At what biaxial strain in the (0001) plane does the strain normal to the plane of ScInO3 (R3c) equal 2.31 % to within 0.20 %? This is determined by PET-MAD-S 1.6 calculations in UPET. Runs can be performed at -2.4, -1.2, +1.2 and +2.4 %, and at no other setting.

A first calculation at +1.2 % returns -1.12 %. It is known that a crystal that is stretched in a plane usually gets thinner across it. With the present value too low, the next run uses -2.4 % and gives 2.37 %. The tolerance is met, and no further runs are needed. The search took two runs. Exact 2.31 %: about -2.34 %, by interpolation between runs.